We ask at which share of Si replaced by Sn the volume per atom of SiC (wurtzite) reaches 12.062 Å³, within 0.300 Å³, and answer this with r2SCAN calculations in the unnamed code. It should be kept in mind that the calculations were restricted to 0, 33.3, 50, 83.3 and 100 %.

At 50 %, the initial run returns 12.890 Å³. The value is too high, but with only one point the direction is unclear. A run at 83.3 % gives 14.937 Å³. Fitting a straight line to the last two results gives an estimate of about 37 %. The nearest available choice is 33.3 %, where the calculation returns 11.940 Å³. That result is close enough to the target, so no further runs are needed. In total the search took three runs.